We look for the biaxial strain in the (0001) plane that brings the mean nearest-neighbour distance of Li2TaNbS6 (R3) to 2.3816 Å, within 0.0010 Å, calculating each setting with PBE in SIESTA. The settings available for the runs are -2, -1, 0, +1 and +2 %, and no others.

We start at 0 % and get 2.3694 Å.

Our value is too low, and stretching a crystal usually moves its atoms apart. The search therefore moves to +2 %, where we get 2.3815 Å.

That is within the tolerance, and the search ends after two runs.